### Si2GeN4 (P2_1/m): matching a target band gap by varying the biaxial strain in the (100) plane

The task was to set the biaxial strain in the (100) plane so that Si2GeN4 (P2_1/m) had a band gap of 3.62 eV, within 0.01 eV. Calculations with GFN1-xTB in tblite answered it. The answer had to come from runs at -0.5, 0, +0.5 and +1 %. Those were the only settings allowed.

At -0.5 %, the first run gave 3.75 eV. The first run sat at the edge of the available settings, and its value came out too high. That left one side to search. 0 % came next and gave 3.69 eV. A linear estimate put the target at about +0.58 %. The next run used +0.5 %, the nearest setting. Result: 3.62 eV. This was within the tolerance. The search stopped.

For reference, every run is listed below in the order it was made.

```
strain (%)  band gap (eV)
-0.5                 3.75
0                    3.69
0.5                  3.62
```